The aim was to find the biaxial strain in the (010) plane for which the mean nearest-neighbour distance of HfTiV2O8 (Pm) equals 1.8498 Å within 0.0008 Å. All runs used PET-OMat-S in UPET. Calculations are available only at the following settings: 0, +0.8, +1.6 and +2.4 %.

The search started at +2.4 % with a result of 1.8542 Å.
It is known that stretching a crystal usually moves its atoms apart. As the value so far was too high, the search moved to +0.8 %, where the result was 1.8440 Å.
A straight line through the last two runs reaches the target at about +1.71 %. The nearest available setting, +1.6 %, gives 1.8494 Å.
The result is within the tolerance, so no further runs were required.

The table below summarizes all runs described above, in chronological order.

<table>
<tr><th>strain (%)</th><th>mean nearest-neighbour distance (Å)</th></tr>
<tr><td>2.4</td><td>1.8542</td></tr>
<tr><td>0.8</td><td>1.8440</td></tr>
<tr><td>1.6</td><td>1.8494</td></tr>
</table>